# Finding the biaxial strain in the (010) plane that gives NaHO (P2_1/m) a prescribed volume per atom

The question to be answered is at which biaxial strain in the (010) plane the volume per atom of NaHO (P2_1/m) reaches 10.60 Å³, within 0.02 Å³. It is answered by calculations with PBEsol in VASP 6.6.1. Only a limited set of settings is available for the calculations, namely 0, +0.75, +1.5 and +2.25 %.

The first run, at +2.25 %, gives 10.75 Å³.

The next setting is fixed by the observation that stretching a crystal usually gives it more volume. As the present value is too high, the run is made at +0.75 %. It gives 10.49 Å³.

A straight line through the last two runs reaches the target at about +1.38 %. The nearest available setting is +1.5 %, which gives 10.61 Å³.

The target of 10.60 Å³ is thus met within the tolerance, and the search is complete after three runs.